The aim of this part of the work was to locate the share of In replaced by Al for which the density of In2CdO4 (spinel) equals 5.651 g/cm³ within a tolerance of 0.080 g/cm³. The calculations were carried out with MACE-MPA-0 in MACE. Since runs are possible only at 0, 25, 50, 75 and 100 %, the answer is restricted to these values.

The first calculation, at 25 %, gives 6.369 g/cm³. With the value above the target and only one run available, we probed the dependence with a calculation at 50 %, which gives 6.022 g/cm³. The straight line defined by the last two results crosses the target at approximately 77 %, so the next run was made at 75 %, the nearest available setting. It yields 5.596 g/cm³. This value lies within the tolerance, so the search was complete after three runs.